Finding the biaxial strain in the (111) plane that gives LiCl (rock salt) a chosen band gap

Suppose we need the band gap of LiCl (rock salt) to be 5.924 eV, within 0.020 eV. We find the biaxial strain in the (111) plane that achieves this by calculating with PBE in CP2K at one setting after another. Runs were not possible at arbitrary settings. We could use 0, +1, +2 and +3 % and no others.

The first run, at +1 %, gives 6.061 eV. This is too high, and a single run does not tell us which way to go. So we make a second run, at +3 %, which gives 5.789 eV. A straight line through the last two runs reaches the target at about +2.0 %. The nearest available setting is +2 %, which gives 5.923 eV. This result meets the target within the tolerance, so we stopped the search at this point.